Sought: the biaxial strain in the (10-10) plane at which BN (wurtzite) has a band gap of 4.887 eV, within 0.009 eV. Calculated with PBEsol in VASP 6.6.1. Runs are possible only at the following settings: -3, -2, -1 and 0 %.

The first run, at 0 %, gives 4.949 eV.

Because the first run, at the end of the range, already came out too high, the search moves to the remaining side and continues with -2 %: 4.833 eV.

By a straight line through the last two runs, the target lies near -1.1 %. At -1 %, the nearest available setting, the result is 4.891 eV.

The result is within the tolerance, and the search stops.